I ran PBEsol in VASP 6.6.1 to find the biaxial strain in its plane at which WMoSe4 (single layer) reaches a mean nearest-neighbour distance of 2.539 Å. The tolerance was 0.001 Å. At the moment the only settings I can compute are 0, +1, +2 and +3 %.

Starting at +1 %, I got 2.526 Å.

Right now the value is too low. Since stretching a crystal usually moves its atoms apart, I moved to +3 %. The value there is 2.539 Å. That result meets the target within the tolerance. No further runs are needed.